The strain along [100] under uniaxial stress at which AlGaPN (Pmm2) attains a chosen volume per atom

The aim here is to find the strain along [100] under uniaxial stress at which AlGaPN (Pmm2) has a volume per atom of 15.576 Å³ to within 0.007 Å³. We address this with PBE in Quantum ESPRESSO. Runs are available at -1, -0.5, 0, +0.5 and +1 % and at no other settings.

The first run, at 0 %, gives 15.507 Å³. The value so far is too low. Since stretching a crystal usually gives it more volume, the next run moved to +0.5 %, which gave 15.541 Å³. From a straight line through the last pair of results, the target should be reached near +1.01 %. The nearest setting available to us is +1 %, and it yields 15.574 Å³. The result falls within the tolerance, so this setting is the one we keep.